A search among crystals of space group I-42m for a given maximum zone-centre phonon frequency without LO shift

We searched among 12 crystals of space group I-42m for one with a maximum zone-centre phonon frequency without LO shift of 326.4 cm⁻¹, within 20.0 cm⁻¹, calculating the maximum zone-centre phonon frequency without LO shift with MACE-MPA-0 in MACE for one candidate at a time.

The candidates and their volume per atom, taken from earlier calculations, are summarised in the following table.

```
candidate	volume per atom (Å³)
SrZr2PbO6	14.53
Au2HgSnSe4	28.94
Mg2AlAgS4	22.40
Au2HgSiSe4	26.38
BaZr2PbO6	15.00
Cu2HgSiSe4	23.39
YScAl2O6	9.95
CaZr2PbO6	14.11
NaLaHf2O6	13.48
Sc2ZrPbO6	12.87
Cu2HgGeS4	20.52
NaMn2InTe4	35.70
```

Among crystals of space group I-42m, earlier results indicate that a larger volume per atom is mostly accompanied by a lower maximum zone-centre phonon frequency without LO shift. This relation was used to select the next candidate.

1. We began with NaMn2InTe4, for which the calculation yields 171.0 cm⁻¹.
2. This is below the target, so we turned to a crystal with a smaller volume per atom, namely Au2HgSnSe4 (28.94 Å³), which gives 176.7 cm⁻¹.
3. As the value lies below the target, the search continued with Cu2HgSiSe4, which has a smaller volume per atom of 23.39 Å³ and gives 365.1 cm⁻¹.
4. Going by a linear estimate through the last two results, the target lies at a volume per atom near 24.53 Å³. Among the remaining crystals, Au2HgSiSe4 is closest with 26.38 Å³, and it gives 334.6 cm⁻¹.

The crystal thus meets the target of 326.4 cm⁻¹ within the tolerance and is the one the search was aimed at.